### Matching a target ionisation energy within a set of sheets that contain gallium

We searched 12 sheets that contain gallium for an ionisation energy of 6.0 eV (within 0.1 eV). The ionisation energy of each candidate was computed in turn with PBE in VASP.

The band gap of each candidate is known from earlier calculations and is listed below.

| candidate | band gap (eV) |
|---|---|
| GaCuBr4 | 0.442 |
| Ga2In6Se5S3 | 1.545 |
| LiGaCl4 | 3.344 |
| Ga2In2TeS3 | 1.091 |
| GaP | 1.212 |
| GaGeSbSe4 | 0.352 |
| CrGaBr6 | 1.688 |
| Ga3In3Te2Se4 | 1.360 |
| Ga7InSe5S3 | 1.764 |
| GaAl3N4 | 2.779 |
| Ga2NCl | 2.146 |
| Ga6Te2SeS3 | 1.675 |

We are guided by earlier results for sheets that contain gallium, in which a larger band gap mostly came with a higher ionisation energy.

The search starts with GaGeSbSe4, which gives 5.1 eV. The result falls short of the target, which points to a larger band gap. We therefore take Ga3In3Te2Se4 (1.360 eV) and obtain 5.7 eV. A linear estimate from the two latest results points to a band gap around 1.864 eV, and Ga7InSe5S3 (1.764 eV) is the nearest candidate still left. It gives 5.9 eV. The result falls within the tolerance, so this is the crystal the search was after.